Which of 15 crystals that contain oxygen has a shear modulus of 88.0 GPa, to within 3.0 GPa? Each candidate is calculated in turn with PBEsol in VASP. Each candidate's formation energy is already known from earlier work and is given in the table below.

| candidate | formation energy (eV/atom) |
|---|---|
| NbInO4 (P2/c) | -2.354 |
| K2HgO2 (I4/mmm) | -1.115 |
| CuO (P4_2/mmc) | -0.647 |
| ZnCdO2 (P3m1) | -1.207 |
| GaInO3 (R3c) | -1.788 |
| AlGaHgO4 (R3m) | -1.726 |
| SbO2 (fluorite) | -1.126 |
| Sr6GeO8 (Fm-3m) | -2.614 |
| NaTaO3 (cubic perovskite) | -2.710 |
| SiO2 (Ima2) | -2.879 |
| ZrSiN2O (Cc) | -1.895 |
| CaZrO3 (cubic perovskite) | -3.229 |
| MgAl2O4 (spinel) | -3.096 |
| Sr4Se3O (Pm-3m) | -2.038 |
| NbAlPb2O6 (Fm-3m) | -2.262 |

In earlier results for crystals that contain oxygen, those with a higher formation energy have mostly had a lower shear modulus. This trend, which holds for crystals that contain oxygen, is used to guide the choice. The search starts with AlGaHgO4, which gives 37.3 GPa. Since this lies below the target, the next candidate is SiO2, with a lower formation energy of -2.879 eV/atom. It gives 18.4 GPa. The result for SiO2 moved away from the target, against the rule of thumb, so the formation energy is not all that counts. As the result is too low, the search moves to a lower formation energy, choosing CaZrO3 (-3.229 eV/atom). This gives 87.4 GPa. CaZrO3 meets the target with 87.4 GPa, after three runs.